**Search for a target formation energy among crystals of space group P-3m1**

Calculations with PBEsol in VASP 6.6.1, made for one candidate at a time, are used to identify which of 14 crystals of space group P-3m1 has a formation energy of -0.64 eV/atom, within 0.05 eV/atom.

Known values of the mean atomic mass for all candidates appear in the table below.

```
candidate	mean atomic mass (u)
SrCa2Sb2	82.26
Cd3Te2Se	111.90
Hf3TiNb2N6	71.10
Ba2TiNbS6	60.78
AlIr2Si2	93.52
Ba2TiMoS6	61.08
LaYO3	55.16
Sn2PbSe3	113.59
CaAg2S2	63.99
Zn3Se2S	64.36
Mg3Sb2	63.29
Ba2NbSiS6	58.80
SrV2As2	67.87
Sc5NiN6	30.63
```

For crystals of space group P-3m1, earlier results indicate that the formation energy is mostly higher where the mean atomic mass is higher. This trend guides the choice.

1. Calculation begins with Cd3Te2Se, which gives -0.32 eV/atom.
2. Because the last result is too high, AlIr2Si2 is chosen next for its lower mean atomic mass, 93.52 u. It yields -0.65 eV/atom.

In total two runs were needed to find the crystal that was looked for.